Exercise: choosing from crystals of space group C222_1 by volume per atom

The target was a volume per atom of 14.80 Å³, with a tolerance of 0.50 Å³, and the candidates were 10 crystals of space group C222_1. Each run used r2SCAN in VASP 6.6.1 and covered a single candidate. The known mean atomic mass of each candidate is given below.

| candidate | mean atomic mass (u) |
|---|---|
| Al3SbAsP | 51.43 |
| CsCuBr3 | 87.23 |
| AlGaIn3P5 | 59.60 |
| AlIn2B2Sb5 | 88.70 |
| SiO2 | 20.03 |
| Si4GeSn | 50.61 |
| Na2CdSiO4 | 31.31 |
| Na2ZnSiO4 | 25.43 |
| Al3SbAs2 | 58.76 |
| Na2HgSiO4 | 42.33 |

For crystals of space group C222_1, earlier results indicated that a higher mean atomic mass mostly went with a larger volume per atom. We used this to choose among the candidates.

The first candidate was Na2ZnSiO4, whose volume per atom came out as 12.62 Å³.

The value lay below the target, so the search moved to a higher mean atomic mass. For Na2HgSiO4, with 42.33 u, the calculation gave 14.42 Å³.

This crystal met the target within the tolerance, and the search ended after two runs.